One candidate at a time, PET-OMAD-S calculations in UPET give the longitudinal speed of sound of 12 crystals of space group P-4m2 that contain nitrogen, with the aim of reaching 5.490 km/s within 0.200 km/s.

For each candidate, the mean nearest-neighbour distance is already known from earlier calculations and is given below.

```
candidate   mean nearest-neighbour distance (Å)
ScInN2                                     2.11
Y3GaN4                                     2.16
GaBN2                                      1.70
GaInN2                                     2.02
Al2PN                                      2.06
Ga2AsN                                     2.13
Al2AsN                                     2.09
YGaN2                                      2.06
GaIn3As2N2                                 2.27
GaAl3N4                                    1.90
In2PN                                      2.29
B2AsN                                      1.78
```

Since earlier results for crystals of space group P-4m2 that contain nitrogen show that those with a larger mean nearest-neighbour distance mostly have a lower longitudinal speed of sound, the mean nearest-neighbour distance of each candidate offered a guide to where its longitudinal speed of sound would lie.

The first result is that of Al2PN: 8.715 km/s. This is above the target, and In2PN is chosen next for its larger mean nearest-neighbour distance of 2.29 Å. It yields 5.019 km/s. A straight line through the last two results puts the target at a mean nearest-neighbour distance of about 2.26 Å. Of the candidates left, GaIn3As2N2 comes nearest (2.27 Å), and it gives 4.507 km/s. Against the rule of thumb, GaIn3As2N2 took the result further from the target. The mean nearest-neighbour distance is therefore not all that matters, and the search proceeds. With the value too low, a candidate with a smaller mean nearest-neighbour distance follows. Y3GaN4, whose mean nearest-neighbour distance is 2.16 Å, gives 5.616 km/s. This matches the target of 5.490 km/s, so the search stops with this crystal.